**The biaxial strain in the (11-20) plane that brings Si3N4 (P6_3/m) to a chosen band gap**

At what biaxial strain in the (11-20) plane does the band gap of Si3N4 (P6_3/m) reach 3.84 eV, within 0.02 eV? Calculations with PBE+D3(BJ) in SIESTA 5.4.2 answer the question. Runs were possible at a fixed set of values, namely 0, +0.75, +1.5 and +2.25 %.

A first run at 0 % returns 4.14 eV.
Starting at one end of the range gave a value above the target. The search can now only go in one direction. It continues with +0.75 %. The result there is 3.99 eV.
A straight line through the last two runs reaches the target at about +1.50 %. The nearest available setting is +1.5 %, which gives 3.84 eV.
That is within the tolerance, so the search ends here.